# Searching among crystals that contain oxygen for a given mean nearest-neighbour distance

Here the search runs over 12 crystals that contain oxygen. The aim is a mean nearest-neighbour distance of 2.07 Å, within 0.02 Å, and each candidate is calculated separately with AM05 in VASP 6.6.1.

The following table lists the known mean atomic mass of every candidate.

| candidate | structure | mean atomic mass (u) |
|---|---|---|
| Zr2HfTiO8 | P-1 | 44.73 |
| ScTaGe2O6 | Fm-3m | 46.72 |
| HfCdO3 | Pnma | 67.78 |
| LuTaO4 | P-4m2 | 69.99 |
| Ba2TiTaO6 | P4/mmm | 59.95 |
| ZrSnPb2O6 | P4/mmm | 72.03 |
| ZrAl2PbO6 | P4/mmm | 44.84 |
| SnO2 | P4_2/mnm | 50.24 |
| SiO2 | P3_221 | 20.03 |
| NaNb2CuO6 | R3 | 36.83 |
| LiZr2PO6 | P4/mmm | 31.64 |
| NaHO | Cmcm | 13.33 |

Earlier results for crystals that contain oxygen show that those with a higher mean atomic mass mostly have a larger mean nearest-neighbour distance. This guides the choice of the next candidate.

The first candidate is Ba2TiTaO6, whose mean nearest-neighbour distance comes out as 2.16 Å.

Too high. Following the rule of thumb, we choose SnO2, whose mean atomic mass of 50.24 u is lower, and find 2.07 Å.

This crystal is therefore the one we were looking for.